## Screening oxygen interstitials by defect formation energy

Here I try to find, out of 16 oxygen interstitials, one whose defect formation energy is 1.262 eV within 0.200 eV. Each candidate is calculated separately with PBEsol in Quantum ESPRESSO 7.5. For each candidate, the maximum shift of a host atom is available from earlier calculations:

```
candidate,crystal structure,defect,max. shift of a host atom (Å)
ZrWCS,P-6m2,"O interstitial, cell of 33 atoms",0.57
TiPd3,Cu3Au type,"O interstitial, cell of 33 atoms",0.24
Fe3Pt,Cu3Au type,"O interstitial, cell of 33 atoms",0.18
VO2,P4_2/mnm,"O interstitial, cell of 25 atoms",0.68
CaMgO2,R-3m,"O interstitial, cell of 29 atoms",0.82
GeSn3Te4,R3m,"O interstitial, cell of 33 atoms",0.46
Sc2GaInO6,R3,"O interstitial, cell of 41 atoms",0.70
KI,rock salt,"O interstitial, cell of 33 atoms",0.69
Si2GeSn3,P3m1,"O interstitial, cell of 25 atoms",0.52
K2GeF6,P-3m1,"O interstitial, cell of 28 atoms",0.92
BaSe,rock salt,"O interstitial, cell of 33 atoms",0.29
RuB2,Pmmn,"O interstitial, cell of 25 atoms",0.38
Sc3AlN4,Pm-3m,"O interstitial, cell of 33 atoms",0.53
Sc5AlInN7,Cm,"O interstitial, cell of 29 atoms",0.50
Hf2Cu,I4/mmm,"O interstitial, cell of 28 atoms",0.12
PtRu,P4/mmm,"O interstitial, cell of 33 atoms",0.21
```

For oxygen interstitials, a larger maximum shift of a host atom has mostly gone with a higher defect formation energy in earlier results, and this guided my choice.

For the O interstitial in Si2GeSn3, the first candidate, I get -2.284 eV.

Too low, so next comes the O interstitial in K2GeF6 with a larger maximum shift of a host atom of 0.92 Å, giving 2.578 eV.

A linear estimate from the last two results points to a maximum shift of a host atom near 0.81 Å. The closest remaining candidate is the O interstitial in CaMgO2, at 0.82 Å, which gives 1.621 eV.

A linear estimate gives a maximum shift of a host atom of about 0.78 Å. The nearest remaining candidate is the O interstitial in Sc2GaInO6 with 0.70 Å, and its result is 1.523 eV.

That is too high, so I take a crystal with a smaller maximum shift of a host atom next: the O interstitial in VO2, with 0.68 Å. It gives 2.411 eV.

The result for the O interstitial in VO2 moved away from the target, against the rule of thumb, so the maximum shift of a host atom is not all that counts. I continue the search. To bring the value down, I pick the O interstitial in Sc3AlN4, with a smaller maximum shift of a host atom (0.53 Å), and get 1.079 eV.

So this crystal is the one I was looking for, found after six runs.